Finding the right strain along [001] under uniaxial stress for a chosen maximum zone-centre phonon frequency without LO shift in TiGa (P4/mmm)

We look for the strain along [001] under uniaxial stress that gives TiGa (P4/mmm) a maximum zone-centre phonon frequency without LO shift of 245.22 cm⁻¹, within 1.00 cm⁻¹. Each run is a PBE calculation in GPAW. Runs were possible at a fixed set of settings only. These were -2.4, -1.2, 0, +1.2 and +2.4 %.

We start at 0 %. The result is 256.38 cm⁻¹. That is too high. One run does not show which way to go, so we try -1.2 %. It gives 261.28 cm⁻¹. A linear estimate from the last two results points to about +2.7 %. We run the closest setting, +2.4 %, and get 245.51 cm⁻¹. That meets the target of 245.22 cm⁻¹, so the search is over.